Search for the strain along [0001] under uniaxial stress that gives ErSc (WC type) the wanted transverse strain

For ErSc (WC type), the strain along [0001] under uniaxial stress was sought at which the calculated transverse strain equals −0.206 % within 0.020 %. All runs used PBEsol in the unnamed code. Runs are restricted to -1.5, -0.75, +0.75 and +1.5 %.

Starting at −0.75 %, the calculation yields 0.115 %.

It is known that a crystal that is stretched in one direction usually shrinks across it. With the current value too high, +1.5 % is chosen next and yields −0.215 %.

The result meets the target of −0.206 % within the tolerance, which ends the search.